The question addressed here is which thickness of a film with (001) faces gives LuNi4P2 (P4_2/mnm) a mean nearest-neighbour distance of 2.2850 Å, with a tolerance of 0.0020 Å. The answer is obtained from PBEsol calculations in the unnamed plane-wave code. The set of admissible settings is restricted to 3.5, 5.3, 7.1 and 8.9 Å.

An initial calculation at 3.5 Å yields 2.2414 Å. At the extreme setting used first, the computed value is too low. The remaining settings lie on a single side, and 5.3 Å is taken next. It gives 2.2789 Å. The direction of the last step was correct, though the target was not yet reached. A run at 7.1 Å, further along, yields 2.2839 Å. The deviation from 2.2850 Å is within the tolerance. The search is therefore complete after three runs.